The question for AlN (wurtzite) is which pressure gives a lattice parameter a of 3.067 Å within 0.002 Å. Runs with CHGNet 0.3.0+D3(BJ) in the chgnet package settle it. Only the settings 0, 2.5, 5 and 10 GPa can be computed, and the search is restricted to them.

The first run, at 0 GPa, gives 3.109 Å. The current result is too high, and pressure usually shortens the lattice parameters. The search accordingly continues with 5 GPa and obtains 3.089 Å.

A straight line through the last two runs reaches the target at about 10.5 GPa. The nearest available setting is 10 GPa, which gives 3.066 Å. That meets the target of 3.067 Å within the tolerance. The search ends after three runs.